The runs below search for the pressure that gives Nb4Se3S (P-6m2) a density of 7.931 g/cm³, allowing 0.050 g/cm³ either way. They were done with PET-OMat-S in UPET. Within this data set, results can only be looked up at 0, 5, 10 and 15 GPa.

The first setting tried is 0 GPa, and the result is 7.559 g/cm³.
The value so far is too low. Since pressure raises the density, the next run uses 5 GPa, which gives 7.820 g/cm³.
Moving further in the same direction, the run at 10 GPa gives 8.048 g/cm³.
The search stops here without a setting that fits. The neighbouring settings 5 GPa and 10 GPa give results on both sides of 7.931 g/cm³, but both are outside the tolerance. The closer of the two is 5 GPa, with 7.820 g/cm³. A straight line between them suggests about 7.4 GPa as the point where the target would be met.